This entry tracks a search for the biaxial strain in the (100) plane that brings the density of LaYAl2O6 (I-42m) to 5.827 g/cm³, within 0.020 g/cm³, using PET-OMAD-S calculations in UPET 0.3.1. Bear in mind that we can only look at 0, +1, +2 and +3 %, since those are the settings for which runs can be done here.

At 0 %, the starting point, the result is 5.954 g/cm³. The value so far is too high. Since stretching a crystal usually lowers its density, the next setting to try is +2 %, which gives 5.796 g/cm³. Because the target lies between what 0 % and +2 % gave, we chose +1 %, which sits between the two, and got 5.873 g/cm³. Neither +1 % nor +2 % gives a result within the tolerance, although these two neighbours enclose the target of 5.827 g/cm³. A straight line between their results reaches the target near +1.6 %. The best available setting is +2 %, which gives 5.796 g/cm³.